# Setting strain along [11-20] under uniaxial stress to obtain a target effective hole mass for Ca3P2 (P-3m1)

The question was which strain along [11-20] under uniaxial stress gave Ca3P2 (P-3m1) an effective hole mass of 0.36 mₑ, within 0.01 mₑ. It was answered with calculations using LDA in FLEUR. Before these calculations, the structures had been relaxed with PBEsol. Runs were possible only at the following settings: -2, -1, 0, +1 and +2 %.

The first run, at 0 %, gave 0.41 mₑ. The result was too high. With only one point, the direction was unknown, so -1 % was tried next, and it gave 0.45 mₑ. The last two runs, joined by a straight line, pointed to about +1.2 %. At +1 %, the closest available setting, the result was 0.38 mₑ. Following a straight line through the last two points, the target was expected at about +1.6 %. The next run, at +2 %, gave 0.36 mₑ. The tolerance was met at this point, and the search ended.